The task is to find the biaxial strain in the (100) plane at which the strain normal to the plane of Nb2CN (Pmm2) reaches 0.6 %, within 0.1 %. Each run is a SevenNet-l3i5 calculation in SevenNet 0.13.0. The workflow accepts -2, -1, +1 and +2 % as settings and no others.

Starting at −2 %, the run returns 1.3 %. +1 % is chosen next because the value is too high and a crystal that is stretched in a plane usually gets thinner across it. The calculation returns −0.6 %. The last two runs define a straight line that meets the target at about −0.9 %. The nearest possible setting, −1 %, yields 0.6 %. That lies within the tolerance, which ends the search.